For CsCl (CsCl type), the question was which share of Cl replaced by Br would bring the band gap to 4.76 eV, within 0.05 eV. Runs with PBEsol in VASP were made to settle it. The available settings were 0, 33.3, 66.7 and 100 %, and no calculations were made between or beyond them.

Starting at 100 %, we found 4.43 eV. With the first run at the end of the available range and its result too low, every remaining candidate lay on one side. We took 66.7 % next and obtained 4.65 eV. The result had moved towards the target without reaching it, so 33.3 % was tried next, with 4.90 eV as the result. The runs for 33.3 % and 66.7 %, neighbours among the available settings, lay on either side of 4.76 eV. Both were outside the tolerance, so no setting was found. The nearer result was 4.65 eV for 66.7 %. Along a straight line between the two results, the target would have been reached at about 52 %.